### Finding a wanted band gap among crystals that contain cadmium

The question is which of 13 crystals that contain cadmium has a band gap of 0.4 eV, within 0.1 eV. I calculated the band gap for one candidate at a time, with PBEsol+D3(BJ) in VASP 6.6.1. Each candidate's mean atomic mass is already available. I list them below.

```
candidate,mean atomic mass (u)
CdP2 (Pna2_1),58.1
ZnCd3Te4 (P-43m),114.1
KCdCO3F (P-6m2),32.9
Cd4TeSe2S (P-42m),95.9
CdSe (wurtzite),95.7
Mg2ZnCdSeS3 (Cm),50.2
MgIn4CdO8 (F-43m),51.7
KCdCClO3 (P-6m2),35.3
MgCdHgTe3 (P3m1),120.0
In2CdO4 (spinel),58.0
Cd4Te3S (P-43m),108.1
ZnCd3Se4 (P-43m),89.8
CdTe (wurtzite),120.0
```

The choice was guided by earlier results for crystals that contain cadmium. In those, a higher mean atomic mass mostly came with a smaller band gap.

I started with ZnCd3Se4, which gives 0.7 eV. That is too high. So the next candidate has a higher mean atomic mass: Cd4Te3S, at 108.1 u. It gives 0.6 eV. The result is above the target. I moved to a crystal with a higher mean atomic mass, MgCdHgTe3 with 120.0 u. It comes out at 0.4 eV. So this is the crystal that meets 0.4 eV.